# Target net spin moment per atom among crystals that contain iron

This page records a search among 10 crystals that contain iron for a net spin moment per atom of 2.150 μB, with a tolerance of 0.070 μB. Each candidate is calculated in turn with PBE in GPAW. From previous calculations, the density of states near the Fermi level of each candidate is as follows.

```json
[
  {"candidate": "ScNbFe4", "structure": "F-43m", "DOS within 0.2 eV of the Fermi level (states/eV per atom)": 0.840},
  {"candidate": "Fe7Ni", "structure": "Im-3m", "DOS within 0.2 eV of the Fermi level (states/eV per atom)": 0.971},
  {"candidate": "FeCo3Ni3Pt", "structure": "P4mm", "DOS within 0.2 eV of the Fermi level (states/eV per atom)": 1.128},
  {"candidate": "Mn3FeSi4", "structure": "R3", "DOS within 0.2 eV of the Fermi level (states/eV per atom)": 0.702},
  {"candidate": "MnFeCo2", "structure": "Cmm2", "DOS within 0.2 eV of the Fermi level (states/eV per atom)": 1.305},
  {"candidate": "Fe4Ni", "structure": "C2/m", "DOS within 0.2 eV of the Fermi level (states/eV per atom)": 0.958},
  {"candidate": "Fe2Co7Pd", "structure": "P3m1", "DOS within 0.2 eV of the Fermi level (states/eV per atom)": 1.043},
  {"candidate": "MgFeSn2H6", "structure": "Amm2", "DOS within 0.2 eV of the Fermi level (states/eV per atom)": 0.251},
  {"candidate": "FeCo2Ni", "structure": "P4mm", "DOS within 0.2 eV of the Fermi level (states/eV per atom)": 0.851},
  {"candidate": "Fe3Co2Ni", "structure": "P-3m1", "DOS within 0.2 eV of the Fermi level (states/eV per atom)": 1.237}
]
```

Earlier results for crystals that contain iron show that those with a higher density of states near the Fermi level mostly have a larger net spin moment per atom, which guides the choice. For FeCo2Ni, the first candidate, the calculated net spin moment per atom is 1.643 μB. This is below the target, so we move to a crystal with a higher density of states near the Fermi level, namely Fe2Co7Pd (1.043 states/eV per atom), which gives 1.667 μB. Too low, then, so we look for a higher density of states near the Fermi level and pick Fe3Co2Ni (1.237 states/eV per atom). The result is 2.087 μB. The result meets the target of 2.150 μB, so this is the crystal we wanted.